Sought: the share of Co replaced by Ni at which Co3RhRu (Cm) has a Poisson's ratio of 0.12, within 0.01. Calculated with PET-OMat-S in UPET 0.3.1. The settings open to calculation are 0, 33.3, 66.7 and 100 %, and no others.

A first run at 33.3 % yields 0.24. Too high. With one run the direction is unknown, so a second run is made at 66.7 %: 0.28. The change was in the wrong direction. A run at 0 % yields 0.12. The result is within the tolerance, and the search stops.

The following table collects the runs in the sequence in which they were performed.

| share replaced (%) | Poisson's ratio |
|---|---|
| 33.3 | 0.24 |
| 66.7 | 0.28 |
| 0 | 0.12 |